The task is to locate the biaxial strain in its plane for which the mean nearest-neighbour distance of CrWSn2S8 (single layer) equals 2.307 Å, with a tolerance of 0.001 Å. All runs use PBEsol in SIESTA 5.4.2. Runs can be carried out at 0, +1.5, +3 and +4.5 %, and at no other settings.

For the first run, at 0 %, the value obtained is 2.293 Å. It is known that stretching a crystal usually moves its atoms apart. With the current value too low, the search therefore continues at +1.5 %, where the result is 2.301 Å. According to a linear estimate from the last two runs, the target lies at about +2.6 %. A run at the nearest available setting, +3 %, gives 2.308 Å. This lies within the tolerance, and the search ends.